Candidates from crystals that contain scandium with a target minimum direct gap

The aim is to find, among 15 crystals that contain scandium, one with a minimum direct gap of 0.411 eV, within 0.090 eV. Candidates are calculated one by one with r2SCAN+rVV10 in VASP 6.6.1. The structures used here come from an earlier relaxation with rev-vdW-DF2.

The following table gives the known mean atomic mass of every candidate.

| candidate | structure | mean atomic mass (u) |
|---|---|---|
| ScGe2SbS5 | P3m1 | 52.5 |
| ScGe2SbSe5 | P3m1 | 78.5 |
| ScAlBN3 | Cmcm | 20.8 |
| ScGe2SbTe5 | P3m1 | 105.6 |
| ScTaPb2O6 | Pmm2 | 73.6 |
| Sc2Ge2Se2S3 | P3m1 | 54.4 |
| ScB2N3 | P6_3/mcm | 18.1 |
| Sc2Ge2O5 | P-3m1 | 35.0 |
| Sc2Ge2Te5 | P-3m1 | 97.0 |
| Sc2SnTe4 | R-3m | 102.7 |
| ScAlB2N4 | P3m1 | 18.7 |
| ScGeSb3Te7 | P3m1 | 114.7 |
| ScNbPb2O6 | Pmm2 | 64.8 |
| Sc2SnTe4 | I-4m2 | 102.7 |
| Sc2Ge2Se5 | P-3m1 | 70.0 |

The choice follows a trend seen in earlier results for crystals that contain scandium: where the mean atomic mass is higher, the minimum direct gap is mostly smaller. First calculated: ScB2N3, at 1.502 eV. Since the value is above the target, a candidate with a higher mean atomic mass follows: ScNbPb2O6, at 64.8 u. Result: 2.762 eV. The result for ScNbPb2O6 moved away from the target, against the rule of thumb. Mean atomic mass alone does not decide the outcome. The search continues. Since the value is above the target, a candidate with a higher mean atomic mass follows: ScGeSb3Te7, at 114.7 u. Result: 0.398 eV. The target value 0.411 eV is met by this crystal, and the search stops.